### Minimum direct gap of SrClF (P4/nmm) and the strain along [100] under uniaxial stress required for a given value

The task is to find the strain along [100] under uniaxial stress at which SrClF (P4/nmm) has a minimum direct gap of 5.960 eV, to within 0.009 eV. The answer is sought through PBEsol calculations in CP2K 2026.2. The available runs are limited to the settings -1.5, 0, +1.5 and +3 %.

At -1.5 %, the starting point, the result is 5.983 eV. At the extreme setting used first, the value was too high. This leaves only the settings on one side to be tried. The run at 0 % gives 5.958 eV. The result meets the target within the tolerance, and the search stops here, after two runs. By interpolation between runs, the setting for exactly 5.960 eV is roughly -0.12 %.